The question was which of 11 point defects in crystals that contain antimony had a change in volume per atom of 1.1 %, within 0.1 %. The change in volume per atom was calculated for one candidate at a time with PBEsol in VASP.

Below, each candidate is listed with its distance to the site's neighbours, taken from earlier calculations.

\begin{tabular}{lrrr}
\hline
candidate & crystal structure & defect & mean distance to neighbours (Å) \\
\hline
Al2SbP & P3m1 & 11.1\% Si & 2.436 \\
CsHgSb & P6\_3/mmc & 25\% Sn & 2.795 \\
Sb & R-3m & 12.5\% Pb, −1\% biaxial strain in the (0001) plane & 3.107 \\
Al3Ga2Sb5 & R3m & Si-doped, cell of 30 atoms & 2.640 \\
Al3GaIn2Sb6 & Cm & 5.56\% Te & 2.848 \\
AlIn2Sb3 & Cm & 8.33\% Ti & 2.712 \\
InSb & zinc blende & Sn-doped, cell of 32 atoms & 2.776 \\
AlNi2AuSb2 & R3m & Sn-doped, cell of 24 atoms & 2.547 \\
AlIn2SbP2 & P3m1 & Ru-doped, cell of 36 atoms & 2.259 \\
InAlSb2 & P-4m2 & 25\% Cd, −2.25\% biaxial strain in the (001) plane & 2.751 \\
IrSb3 & Im-3 & Pd-doped, cell of 32 atoms & 2.653 \\
\hline
\end{tabular}

The search was guided by a trend seen earlier for point defects in crystals that contain antimony: where the distance to the site's neighbours was larger, the change in volume per atom was mostly larger as well.

The first candidate was Si-doped Al3Ga2Sb5, whose change in volume per atom came out as 0.3 %. Since the value fell short of the target, the next candidate was Al3GaIn2Sb6 with 5.56% Te, with a larger distance to the site's neighbours of 2.848 Å. Its result was 1.0 %. With this result the crystal sought was found, and no further candidates were calculated.